Selection by Debye temperature within crystals of three elements

Which of 13 crystals of three elements has a Debye temperature of 223.29 K, to within 10.00 K? To answer this, candidates are calculated one after another with MACE-MPA-0, using MACE 0.3.16. The mean nearest-neighbour distance of each candidate is known from earlier calculations and is listed below.

| candidate | structure | mean nearest-neighbour distance (Å) |
|---|---|---|
| Fe3Ni8Rh | C2/m | 2.5067 |
| MnPtBi | P4_2/mmc | 2.7881 |
| CoPtSi2 | P2_1 | 2.3699 |
| MgHgTe2 | P6_3mc | 2.8376 |
| Mg4CdS5 | R3m | 2.4790 |
| CsGaCl3 | cubic perovskite | 2.8317 |
| Ca2MgS3 | Immm | 2.7244 |
| NaW2S4 | P2/m | 2.4930 |
| Ta3NbC5 | Cm | 2.1784 |
| Ti2MnFe | P4/mmm | 2.5646 |
| In5Sb2P3 | Cm | 2.6370 |
| WMoN2 | Pmm2 | 2.1625 |
| Li6SeC | P-6m2 | 2.2319 |

Earlier results for crystals of three elements show that those with a larger mean nearest-neighbour distance mostly have a lower Debye temperature, and this guides the choice of candidates.

The first candidate is NaW2S4, whose Debye temperature comes out as 272.65 K.

Because the result is too high, a candidate with a larger mean nearest-neighbour distance followed, namely Ti2MnFe with 2.5646 Å. The calculated value is 503.00 K.

The outcome for Ti2MnFe departs from the rule of thumb, as it moved away from the target. This shows that mean nearest-neighbour distance alone does not decide the matter. The search goes on. As the value is too high, the search moved to a larger mean nearest-neighbour distance, taking MgHgTe2 (2.8376 Å). The outcome was 156.60 K.

From a linear estimate through the last two points, a mean nearest-neighbour distance of about 2.7850 Å is expected to meet the target. MnPtBi, with 2.7881 Å, lies closest, and it gave 175.42 K.

Joining the last two results by a straight line gives a mean nearest-neighbour distance of about 2.6622 Å for the target. Among those left, In5Sb2P3 (2.6370 Å) is nearest, and its result was 220.67 K.

This crystal is therefore the one sought, and the search is concluded after five runs.